## Searching crystals of four elements for a target elastic constant C11

Among 14 crystals of four elements, we search for one with an elastic constant C11 of 69 GPa within 10 GPa. Candidates are computed one by one using PET-OMat-S in UPET 0.3.1. Previously calculated values of the volume per atom for all candidates are collected in the table that follows.

```
candidate,volume per atom (Å³)
Zr2Co2SbP (R3m),17.1
SrTaSeO2 (P4/mmm),17.6
K2AuPCl6 (Fm-3m),26.4
LiGe2BiP4 (I-4),23.3
Co2Ni2SiGe (P3m1),11.2
Ga2InSbAs2 (P3m1),27.9
TiNbAl2Ru4 (P4/mmm),14.5
Y2Sc2GaN5 (R3m),12.4
V4MoAs4C (P3m1),14.1
MgCu2SiSe4 (I-42m),22.5
TaNbVC3 (P3m1),10.6
SrHfZn6Ge3 (P-6),18.5
CsBa2PCl2 (P-6m2),38.4
Sc2Ga3InN6 (R3),13.5
```

Guided by earlier results for crystals of four elements, in which a larger volume per atom mostly accompanies a lower elastic constant C11, the search picks candidates accordingly.

1. Starting with SrTaSeO2 yields 289 GPa.
2. A larger volume per atom is needed, and Ga2InSbAs2 (27.9 Å³) is calculated next, returning 76 GPa.

This crystal is the one sought, and the search ends after two runs.